Matching a specified minimum direct gap among crystals that contain aluminium

This search determines which of 13 crystals that contain aluminium reaches a minimum direct gap of 5.36 eV within 0.20 eV. The minimum direct gap is obtained with LDA in GPAW 26.7.0, for one candidate per run. The crystal structures were relaxed beforehand with PBE+D3(BJ).

The following table gives the mean atomic mass of every candidate, which is available in advance.

| candidate | structure | mean atomic mass (u) |
|---|---|---|
| AlB5P6 | Amm2 | 22.2 |
| ScAlO3 | P3m1 | 24.0 |
| Al2AsPO8 | P222 | 24.0 |
| Al3Ga5Te8 | P3m1 | 90.6 |
| AlGaO3 | R3m | 28.9 |
| AlHO2 | Cmc2_1 | 15.0 |
| AlPO4 | I-42m | 20.3 |
| AlB3N4 | Pmm2 | 14.4 |
| AlCuBr4 | Cmmm | 68.4 |
| NaAlBr4 | Cmmm | 61.6 |
| AlB7N8 | P-6m2 | 13.4 |
| Al4Se3S | P3m1 | 47.1 |
| AlAuCl4 | C2/m | 61.0 |

Selection rule, valid for crystals that contain aluminium: a higher mean atomic mass mostly indicates a smaller minimum direct gap, according to earlier results.

For Al3Ga5Te8, the first crystal calculated, the minimum direct gap comes out as 0.70 eV. To raise the result, AlHO2 is chosen, whose mean atomic mass is lower (15.0 u). Its value is 5.29 eV. This crystal is the one sought, and the search ends.